Among 12 crystals of space group R3, a crystal is sought whose formation energy equals -2.81 eV/atom, within 0.07 eV/atom. Each candidate is calculated in turn with PBE in GPAW. Values of the volume per atom, taken from earlier calculations, are shown for every candidate in the table.

```
candidate   volume per atom (Å³)
In3BiO6                    14.04
MnSnS3                     21.10
AlGaIn2S6                  20.43
Ca3Si5Ge                   22.01
Si3Ge3N8                   10.76
Mg2HfSiO6                  10.32
Nb3V3GaGe                  15.54
SrScMnFeO6                 11.40
AlIn3O6                    11.92
Zr3Ge3N8                   13.77
Mn2CoSnO6                  10.80
ScIn3O6                    12.85
```

Previous results show a trend within crystals of space group R3: a larger volume per atom mostly goes with a higher formation energy. The search uses this to choose.

Calculation begins with ScIn3O6, which gives -2.02 eV/atom.

A smaller volume per atom is needed after this high result, and Mg2HfSiO6, at 10.32 Å³, is calculated next, giving -2.84 eV/atom.

With this value inside the tolerance, the search is complete after two runs.